Suppose we need a crystal with a density of 4.68 g/cm³, within 0.20 g/cm³, from a set of 12 crystals of space group I4/mmm that contain arsenic. Calculations with PBE in the unnamed code are done for one candidate after another. For each candidate, the mean atomic mass is known in advance, as listed here.

| candidate | mean atomic mass (u) |
|---|---|
| In3Sb2As | 110 |
| RbFe2As2 | 69 |
| AlAs2 | 59 |
| Bi2As | 164 |
| SbAs3 | 87 |
| PbAs3 | 108 |
| Mg2As | 41 |
| Al3As | 39 |
| In3As | 105 |
| Ga3As | 71 |
| AgAs2 | 86 |
| BAs2 | 54 |

Earlier results for crystals of space group I4/mmm that contain arsenic show that those with a higher mean atomic mass mostly have a higher density. This guides the choice of the next candidate. The first candidate is Mg2As, and its density comes out as 2.96 g/cm³. That falls short, so a crystal with a higher mean atomic mass is next. For Ga3As, with a mean atomic mass of 71 u, we find 6.03 g/cm³. The last two results, taken along a straight line, point to a mean atomic mass of about 58 u. Among those left, AlAs2 with 59 u is nearest, and it gives 4.61 g/cm³. The result agrees with 4.68 g/cm³ within the tolerance, so this is the crystal that was sought.